### Finding the biaxial strain in the (001) plane that gives Ba2HfSe2S2 (I4/mmm) a chosen minimum direct gap

The aim here is to find the biaxial strain in the (001) plane at which Ba2HfSe2S2 (I4/mmm) has a minimum direct gap of 0.64 eV, within 0.01 eV. The minimum direct gap was calculated with rVV10+SOC in the unnamed code. Only the settings -1.2, 0, +1.2 and +2.4 % are accessible in these calculations.

The search begins at 0 %, with a result of 0.61 eV. The result is too low, but with only one point the direction of change is unknown. A second run at +1.2 % gives 0.64 eV. With this, the target of 0.64 eV is met within the tolerance, and the search is finished after two runs.